We have 13 crystals that contain sulfur to choose from. We want one with a minimum direct gap of 7.63 eV, give or take 0.20 eV. Each candidate is calculated in turn with DSH in VASP. The crystal structures were relaxed beforehand with a different method, r2SCAN.

The mean atomic mass is already known for every candidate. Here it is:

| candidate | structure | mean atomic mass (u) |
|---|---|---|
| Mg5Se4S | Immm | 46.95 |
| AgCSN | R3m | 41.49 |
| La2S3 | P-3m1 | 74.80 |
| AlAgS2 | P6_3/mmc | 49.74 |
| CdSO4 | Cmcm | 34.74 |
| AgHgSI | Pmma | 116.86 |
| Y2S3 | P-3m1 | 54.80 |
| ZnS | P6_3mc | 48.72 |
| CdS | wurtzite | 72.23 |
| Y2Si2S7 | C2/m | 41.67 |
| AlAgS2 | R-3m | 49.74 |
| BeS | zinc blende | 20.54 |
| Al2Cu2TeS3 | C2 | 50.60 |

To choose, we use what earlier results show for crystals that contain sulfur. Those with a higher mean atomic mass mostly have a smaller minimum direct gap.

Our first calculation is for AgHgSI. It gives 2.72 eV. That is too low. So next we pick a crystal with a lower mean atomic mass: AlAgS2 (P6_3/mmc), at 49.74 u. It gives 3.18 eV. We are below the target. So we look for a lower mean atomic mass. BeS, at 20.54 u, gives 7.49 eV. That is close enough to 7.63 eV. This crystal is the one we wanted.